We look for the biaxial strain in the (001) plane at which the mean nearest-neighbour distance of BaTiO3 (cubic perovskite) reaches 2.1603 Å, within 0.0010 Å, and answer this with PBEsol calculations in VASP. At present the workflow accepts just the settings -1.5, -0.75, 0, +0.75 and +1.5 %.

We begin with a run at 0 %, which gives 2.1572 Å.

The result so far is too low. Since stretching a crystal usually moves its atoms apart, the search moves to +0.75 %, which gives 2.1597 Å. This lies within the tolerance, and the search closes after two runs.